To find which of 11 crystals of space group P-4m2 has an elastic constant C11 within 3.0 GPa of 103.4 GPa, I calculated the candidates in turn with MACE-MPA-0, using MACE. Earlier calculations give the mean nearest-neighbour distance for each candidate, as follows:

```
candidate,mean nearest-neighbour distance (Å)
Ga3CuP2S2,2.35
Cd2SeO,2.41
Si3Pb,2.47
AgInTe2,2.82
TlCuSe2,2.52
RbMgScN2,2.34
RbTaCuN2,2.25
Ga2SbP,2.48
AlInSbP,2.55
VWC2,1.96
GaInSb2,2.74
```

For crystals of space group P-4m2, previous results suggest that a larger mean nearest-neighbour distance tends to mean a lower elastic constant C11, and I picked candidates accordingly.

First up was AlInSbP, at 96.5 GPa. Too low. Next I took TlCuSe2, whose mean nearest-neighbour distance is smaller (2.52 Å), and got 63.5 GPa. TlCuSe2 went the wrong way, contrary to what I expected from its mean nearest-neighbour distance. So mean nearest-neighbour distance is only part of the picture, and I continued. As the last result was too low, the search moved to a smaller mean nearest-neighbour distance and took RbMgScN2 (2.34 Å), giving 114.5 GPa. A straight line through the last two results puts the target at a mean nearest-neighbour distance of about 2.38 Å. Of the crystals left, Ga3CuP2S2 comes nearest (2.35 Å), and it gave 134.2 GPa. The result for Ga3CuP2S2 moved away from the target, against the rule of thumb, so the mean nearest-neighbour distance clearly isn't all that counts. I carried on with the search. Result too high. Moved to a larger mean nearest-neighbour distance with Ga2SbP (2.48 Å): 103.5 GPa. That makes this the crystal I was after, matching 103.4 GPa closely enough.